# Searching crystals of space group Cm for a target minimum direct gap

We search 15 crystals of space group Cm for one with a minimum direct gap of 3.17 eV, within 0.10 eV, computing candidates one by one with r2SCAN in VASP.

From earlier calculations, the mean nearest-neighbour distance of every candidate is already known:

| candidate | mean nearest-neighbour distance (Å) |
|---|---|
| Ga7InAs7P | 2.4399 |
| Al2Ga2InP5 | 2.3786 |
| Al2Ga2InSb5 | 2.6803 |
| ScAl2B5N8 | 1.6550 |
| Ta2Nb4O15 | 1.9223 |
| ZnHgS2 | 2.3895 |
| Sn2Pb3Se4S | 2.8981 |
| Ge2Bi2Te4S | 2.7278 |
| MgZn7O8 | 1.9701 |
| HfTiO4 | 1.9079 |
| ZnCd5SeS5 | 2.4867 |
| ScInC3N6 | 1.3920 |
| CaNbVO6 | 1.8538 |
| MgZn2CdS4 | 2.3764 |
| Al4As2PN | 2.1653 |

Among crystals of space group Cm, a larger mean nearest-neighbour distance has mostly gone with a smaller minimum direct gap in earlier results, and the search uses this as a guide. First up is ZnHgS2: 0.87 eV. Since the result falls short, the next pick has a smaller mean nearest-neighbour distance: ScAl2B5N8 at 1.6550 Å, yielding 3.22 eV. This crystal is the one sought, so the search ends after two runs.